# Searching crystals that contain titanium for a target density of states near the Fermi level

This record follows a search through 12 crystals that contain titanium for a density of states near the Fermi level of 1.075 states/eV per atom, within 0.030 states/eV per atom. Each candidate is calculated in turn with PBE, using VASP 6.6.1. We already have the mean nearest-neighbour distance of every candidate from earlier calculations. These values are:

```
candidate    structure  mean nearest-neighbour distance (Å)
Ti3Al2W3           R32                                2.575
HfTiCr2N4         P2/m                                2.112
Ti3Ir3Si2Ge        P-6                                2.507
TiNiRuW          F-43m                                2.650
TiCr2Ga6          C222                                2.638
HfTi3Si2Ge2       Pmmm                                2.646
LaYTi2O6        P4/mmm                                2.112
ZrHf2Ti2N5        Imm2                                2.207
TiAl2Ir         I4/mmm                                2.680
Ti2CuAg           P4mm                                2.703
ZrTi3Si4          Pmm2                                2.620
Ti2Cu2Ag           R3m                                2.737
```

For crystals that contain titanium, earlier results suggest that a larger mean nearest-neighbour distance usually comes with a higher density of states near the Fermi level, and the search follows this.

The search begins with Ti2CuAg, and the result is 0.611 states/eV per atom. The value lies below the target. The next candidate, Ti2Cu2Ag, has a larger mean nearest-neighbour distance of 2.737 Å and yields 1.060 states/eV per atom. This crystal is the one the search was for. It took two runs to find it.